A wanted Young's modulus among crystals that contain titanium: search notes

Among 12 crystals that contain titanium, I want the one whose Young's modulus comes to 397.1 GPa within 10.0 GPa. The Young's modulus is calculated with PET-OMAD-S in UPET, candidate by candidate.

From earlier calculations I already have the formation energy of each candidate:

```
candidate  structure  formation energy (eV/atom)
Ti3Pt          Pm-3n                       -0.68
TiTaSiC3        C222                       -0.02
Hf2Ti2CN          P2                       -1.02
Ti5NbN6         C2/m                       -1.84
Ti2NbAl5        Pmm2                       -0.39
Ti4Al3Ga        Cmmm                       -0.44
TiTaW2        P4/mmm                        0.00
TiV2Si6         C222                       -0.61
TiVSi2Ge2       F222                       -0.48
ScTi6Ta        P-6m2                        0.06
HfTi7S8        P-6m2                       -1.65
Hf2Ti2CN3        R3m                       -1.71
```

In earlier results for crystals that contain titanium, formation energies and Young's moduli mostly move in opposite directions, a higher formation energy with a lower Young's modulus. That guides which candidate I try.

1. The first crystal I calculate is Ti2NbAl5, with a Young's modulus of 177.7 GPa.
2. Too low, so next a crystal with a lower formation energy: Ti5NbN6, at -1.84 eV/atom. It gives 387.9 GPa.

This crystal meets the target of 397.1 GPa, and the search is over.